Which thickness of a film with (0001) faces gives W4Mo (R-3m) a mean nearest-neighbour distance of 2.4729 Å, within 0.0080 Å? Runs with PBEsol in the unnamed code settle this. Only 4.5, 9.1, 13.6 and 18.2 Å may be used as settings for the runs.

Run 1 at 18.2 Å: 2.6436 Å. The first run, at the outermost setting, gave a value that is too high. With that, the search can only move in one direction. Next comes 9.1 Å, with a result of 2.5734 Å. Right direction, but not far enough. The next run, at 4.5 Å, gives 2.4776 Å. The result agrees with the target of 2.4729 Å within the tolerance, so no further runs are needed.

For reference, all of the runs are set out below in the order in which they were made.

| thickness (Å) | mean nearest-neighbour distance (Å) |
|---|---|
| 18.2 | 2.6436 |
| 9.1 | 2.5734 |
| 4.5 | 2.4776 |